We want to know at which share of Zr replaced by Hf the Young's modulus of ZrN (rock salt) comes to 401.18 GPa, allowing a deviation of 2.00 GPa. Calculations with r2SCAN in VASP give the answer. Calculations are available at 0, 25, 50, 75 and 100 % and at no other settings.

A first calculation at 50 % yields 408.63 GPa.
This is too high, and a single run does not show which way to go. So a second run is made at 75 %. It gives 416.83 GPa.
If we draw a straight line through the last two results, it meets the target at roughly 27 %. We use the closest setting, 25 %, and obtain 401.94 GPa.
With this result close enough to 401.18 GPa, the search ends after three runs.